To identify which of 9 crystals of space group C2/m has a shear modulus of 27 GPa, within 4 GPa, candidates are calculated singly with MACE-MPA-0 in MACE.

Values of volume per atom for all candidates are available from previous calculations:

| candidate | volume per atom (Å³) |
|---|---|
| ZrGeO4 | 13.464 |
| Zr2HfN3 | 12.045 |
| ZrTiCo4Si4 | 13.272 |
| Al4Cu | 15.447 |
| YSc3In2P6 | 20.544 |
| Nb2V4N3 | 11.672 |
| KHf2RuO6 | 14.991 |
| Sc3AlGa2N6 | 10.718 |
| Ti2NbN3 | 9.976 |

Among crystals of space group C2/m, those with a larger volume per atom have mostly had a lower shear modulus in earlier results, and the search uses this as a guide. The first candidate is Ti2NbN3, with a calculated shear modulus of 137 GPa. Too high. Moving to a larger volume per atom, the next candidate is Al4Cu (15.447 Å³), with a result of 19 GPa. Linear estimation from the last two results places the target near a volume per atom of 15.076 Å³. The closest remaining candidate is KHf2RuO6, at 14.991 Å³, which gives 26 GPa. KHf2RuO6 meets the target with 26 GPa, after three runs.